This section searches for the strain along [1-100] under uniaxial stress that brings the volume per atom of Cs2TiF6 (P-3m1) to 18.292 Å³, to within 0.010 Å³, using r2SCAN calculations in VASP. Only the settings -2.4, -1.2, 0, +1.2 and +2.4 % are available for runs.

Starting at 0 %, the calculation gives 18.358 Å³. Here the value is too high, and stretching a crystal usually gives it more volume. This points to −2.4 % as the next setting, which yields 18.239 Å³. A linear estimate from the last two results places the target near −1.3 %, so the next run is at −1.2 %, the closest setting. It gives 18.293 Å³. The result lies within the tolerance, and the search stops here.